Our target is a mean nearest-neighbour distance of 3.45 Å for K2Te (antifluorite), with a tolerance of 0.02 Å. The setting we vary is the share of K replaced by Na, and each run uses PBE in Quantum ESPRESSO 7.5. The workflow can run calculations only at 0, 25, 50, 75 and 100 %.

We start at 75 % and obtain 3.26 Å. The value is too low. With only one run we cannot tell the direction, so we try 100 % next and get 3.18 Å.

A linear estimate based on the last two runs points to about 16 %. At 25 %, the closest setting available, we obtain 3.45 Å. This meets the target within the tolerance, and the search is complete after three runs.